Here we have 11 crystals that contain tellurium, and we want the one whose effective electron mass is 0.508 mₑ, give or take 0.020 mₑ. The effective electron mass of each candidate gets calculated with GLLB-SC in GPAW, one after the other. Just so it's clear where the structures come from, they had been relaxed with PBE+D3(BJ) beforehand, not with the method used for these values. Here is the minimum direct gap for every candidate, taken from earlier calculations:

```
candidate    structure  minimum direct gap (eV)
Mo4Te3Se2S3         Pm                      1.2
GaInTeSe            Cm                      0.8
Bi2Te2S            R3m                      1.2
Ga2TeSe          P-6m2                      0.5
Mo2TeSe3          P3m1                      1.4
Bi3SbTe4Se2         Cm                      0.7
W3MoTe4Se4        Pmm2                      1.2
W3MoTe2Se6        P3m1                      1.4
ScBiTeSe2          R3m                      2.3
As2Te2ICl         P3m1                      1.3
Sb4Te4SeS           Cm                      0.5
```

Going by earlier results for crystals that contain tellurium, those whose minimum direct gap is larger mostly have an effective electron mass that is larger. That steers the next pick. Starting with GaInTeSe, we get an effective electron mass of 0.138 mₑ. Below the target. Next is Mo2TeSe3, whose minimum direct gap is larger at 1.4 eV, giving 0.522 mₑ. Here we have it: this crystal is the one we wanted.